Among 13 crystals of two elements, one with a bulk modulus of 38 GPa within 9 GPa is sought. Candidates are calculated one after another using revPBE+D3(BJ) in CP2K 2026.2. The mean nearest-neighbour distance of every candidate is known from earlier calculations and is given in the following table.

| candidate | mean nearest-neighbour distance (Å) |
|---|---|
| AlN (rock salt) | 2.00 |
| GaAs (zinc blende) | 2.45 |
| AgTe3 (Im-3m) | 3.01 |
| AgSe3 (Im-3m) | 2.73 |
| ZnO (wurtzite) | 1.99 |
| CdO (wurtzite) | 2.21 |
| SiO2 (rutile) | 1.77 |
| Bi2Te3 (R-3m) | 3.10 |
| MgO (rock salt) | 2.11 |
| CdSe (zinc blende) | 2.64 |
| Ag3Au (Cu3Au type) | 2.85 |
| AlSb (wurtzite) | 2.64 |
| InAs (zinc blende) | 2.64 |

Earlier calculations on crystals of two elements indicate that mean nearest-neighbour distance and bulk modulus mostly move in opposite directions: a larger mean nearest-neighbour distance usually accompanies a lower bulk modulus. The candidates are chosen accordingly.

Calculated first, AlSb has a bulk modulus of 58 GPa.

As the result exceeds the target, the next candidate has a larger mean nearest-neighbour distance. This is AgSe3, at 2.73 Å, which gives 82 GPa.

Contrary to the guide, the result for AgSe3 lies further from the target. The mean nearest-neighbour distance alone does not decide the outcome, so the search proceeds. Since the result is too high, AgTe3 is chosen next for its larger mean nearest-neighbour distance (3.01 Å). Its calculation yields 63 GPa.

This is too high, so a crystal with a larger mean nearest-neighbour distance is taken next: Bi2Te3, whose mean nearest-neighbour distance is 3.10 Å. It gives 41 GPa.

With its result inside the tolerance, this crystal is the one sought, and no further candidates are examined.